Adjusting the share of Sn replaced by Ge to set the band gap of SnF2 (P4_12_12)

At which share of Sn replaced by Ge does the band gap of SnF2 (P4_12_12) reach 4.49 eV, within 0.05 eV? We answer this with a series of HSE06@PBE calculations in GPAW 26.7.0. The crystal structures used here had been relaxed beforehand with a different method, PBEsol. Because the runs could be performed only at 0, 25, 50, 75 and 100 %, the search for the wanted value is restricted to these settings.

The search opens with a run at 75 %, which gives 4.71 eV. This is too high, and a single run does not show which way to go, so a second run is made at 100 %. It gives 5.04 eV. Drawing a straight line through the last two results places the target near 58 %. The run at 50 %, the nearest possible setting, gives 4.52 eV. That is close enough to the target of 4.49 eV, and the search is complete after three runs.